Using PBE in VASP, runs at several settings of pressure are made until the lattice parameter a of RbIn2MoF6 (Fm-3m) lies within 0.020 Å of 9.418 Å. Only the following settings are available: 0, 2, 4, 6 and 8 GPa.

To begin, 2 GPa is tried, giving 9.245 Å. Here the value is too low. It is known that pressure usually shortens the lattice parameters, so 0 GPa is chosen next. The run gives 9.408 Å. The search therefore ends here, after two runs, with a result close enough to 9.418 Å.